# Selection of crystals that contain cobalt by density

Among 11 crystals that contain cobalt, one with a density of 7.006 g/cm³, within 0.300 g/cm³, was sought. Candidates were calculated one after another with PBE, using VASP 6.6.1. Each candidate's mean atomic mass had been known before the search and is given here.

| candidate | mean atomic mass (u) |
|---|---|
| Co3Ru3WMo (Pm) | 95 |
| TiCo3 (Cu3Au type) | 56 |
| V4Co4Si3Sn (P-43m) | 54 |
| Fe4Co3Ni (Im-3m) | 57 |
| Mn2Co3Ni3 (P-4m2) | 58 |
| Zn4CoO5 (Immm) | 40 |
| FeCoPt2 (I-4m2) | 126 |
| Hf2CoPd3Si4 (C222) | 85 |
| Ta9Co2S6 (P-62m) | 114 |
| CoNiIr2Ru4 (Pmmn) | 113 |
| Fe2CoPd (P2/m) | 69 |

For crystals that contain cobalt, earlier results indicated that the density was mostly higher where the mean atomic mass was higher. This rule guided the search. The search began with Hf2CoPd3Si4, which gave 9.221 g/cm³. Too high. The search moved to a lower mean atomic mass and chose Mn2Co3Ni3, at 58 u, which gave 8.665 g/cm³. Since the value exceeded the target, the next candidate was V4Co4Si3Sn, with a lower mean atomic mass of 54 u. Its result was 6.349 g/cm³. Since the value fell short of the target, the next candidate was Fe4Co3Ni, with a higher mean atomic mass of 57 u. Its result was 8.300 g/cm³. To bring the value down, TiCo3 was calculated next, its mean atomic mass being 56 u and thus lower. The result was 7.978 g/cm³. The search stopped at this point. Its guiding rule, applied to the results obtained so far, pointed to a mean atomic mass between 54 u and 56 u. No untried candidate had a mean atomic mass in that interval. The nearest value found was 6.349 g/cm³, for V4Co4Si3Sn.